Among 17 crystals of space group C2/m, one with a longitudinal speed of sound of 6.4 km/s ± 0.2 km/s is sought. Each candidate is calculated in turn, using MACE-MPA-0 in MACE 0.3.16.

Earlier calculations give the following values of mean nearest-neighbour distance for the candidates.

```json
[
  {"candidate": "ScInCu2O4", "mean nearest-neighbour distance (Å)": 1.929},
  {"candidate": "Fe3Ni2Pt", "mean nearest-neighbour distance (Å)": 2.543},
  {"candidate": "Ge7TeSe6", "mean nearest-neighbour distance (Å)": 2.827},
  {"candidate": "Ta2NbMoC4", "mean nearest-neighbour distance (Å)": 2.204},
  {"candidate": "Cs2CuAuO2", "mean nearest-neighbour distance (Å)": 2.268},
  {"candidate": "Zr2Ti2NbN5", "mean nearest-neighbour distance (Å)": 2.168},
  {"candidate": "Hf4Al6CuAu", "mean nearest-neighbour distance (Å)": 2.721},
  {"candidate": "Ti6C5", "mean nearest-neighbour distance (Å)": 2.071},
  {"candidate": "Ir6Ru", "mean nearest-neighbour distance (Å)": 2.707},
  {"candidate": "CdPb4Te5", "mean nearest-neighbour distance (Å)": 3.187},
  {"candidate": "AlGa2Cu3O6", "mean nearest-neighbour distance (Å)": 1.902},
  {"candidate": "Mg4HfSnO8", "mean nearest-neighbour distance (Å)": 2.044},
  {"candidate": "ZnTl2SnS4", "mean nearest-neighbour distance (Å)": 2.689},
  {"candidate": "Sr4TiSnO8", "mean nearest-neighbour distance (Å)": 2.136},
  {"candidate": "Al5Cu", "mean nearest-neighbour distance (Å)": 2.774},
  {"candidate": "NiRuSi4", "mean nearest-neighbour distance (Å)": 2.354},
  {"candidate": "In4TeSeO4", "mean nearest-neighbour distance (Å)": 2.318}
]
```

Among crystals of space group C2/m, a larger mean nearest-neighbour distance mostly goes with a lower longitudinal speed of sound, according to earlier results. The search uses this. The first candidate is Al5Cu, with a longitudinal speed of sound of 5.6 km/s. That is too low. Next comes a crystal with a smaller mean nearest-neighbour distance: ZnTl2SnS4, at 2.689 Å. It gives 2.6 km/s. For ZnTl2SnS4 the result moved the wrong way. This shows that mean nearest-neighbour distance alone does not determine the outcome. The search continues. Since the value was below the target, ScInCu2O4 was tried next, with a smaller mean nearest-neighbour distance of 1.929 Å. The result was 5.6 km/s. The value is too low. AlGa2Cu3O6, with a smaller mean nearest-neighbour distance of 1.902 Å, comes next and gives 6.3 km/s. This crystal matches the target of 6.4 km/s. The search ends after four runs.